Finding the share of Mn replaced by W that gives MnB2 (R-3m) a chosen volume per atom

We want the volume per atom of MnB2 (R-3m) to come to 9.163 Å³, give or take 0.060 Å³, by changing the share of Mn replaced by W. Each run is a calculation with r2SCAN in VASP. Only the following settings are available for runs: 0, 50, 75 and 100 %.

The run at 75 % comes first and gives 8.992 Å³.

The value is below the target. With only one run we do not yet know the direction, so we try 50 % and obtain 8.810 Å³.

From a straight line through the last two points we estimate 98 %. The closest setting available is 100 %, giving 9.149 Å³.

That is within the tolerance, and the search is complete.